Question: which of 10 crystals that contain barium reaches an effective hole mass of 1.6 mₑ, within 0.1 mₑ? I answer it one calculation at a time, with PBE+D3 in CP2K 2026.2. Each candidate's band gap, taken from earlier calculations, is shown below.

```
candidate       structure  band gap (eV)
Ba2SbPO6            Fm-3m           1.82
BaSn2PbO6           I-42m           0.94
Ba3Zn3As2TeO14       P321           2.06
BaSrLi2B6S12           P1           2.83
BaLi4Se2I2         P4/mmm           1.37
Ba3Mg2CdB3O9F3         R3           3.52
BaNa3Sr2P3           Amm2           1.27
BaO             rock salt           2.03
BaLiBi              P-62m           0.47
Ba3CaMg2B3O9F3         R3           3.97
```

Earlier results for crystals that contain barium show that those with a larger band gap mostly have a larger effective hole mass. I use this to choose candidates.

First candidate: Ba3Mg2CdB3O9F3. Result: 2.8 mₑ.

Too high. Moving to a smaller band gap, the next choice is BaSrLi2B6S12 (2.83 eV), which yields 2.2 mₑ.

A straight line through the last two results puts the target at a band gap of about 2.14 eV. Of those left, Ba3Zn3As2TeO14 comes nearest, at 2.06 eV. It gives 3.9 mₑ.

The rule of thumb fails for Ba3Zn3As2TeO14: its result moved away from the target. The band gap alone is not enough. I continue. Since the result is too high, we turn to BaLiBi, which has a smaller band gap (0.47 eV). It gives 0.1 mₑ.

A linear estimate gives a band gap of about 1.10 eV. Among the remaining candidates, BaSn2PbO6 is closest with 0.94 eV. It gives 1.6 mₑ.

This crystal fits, which ends the search.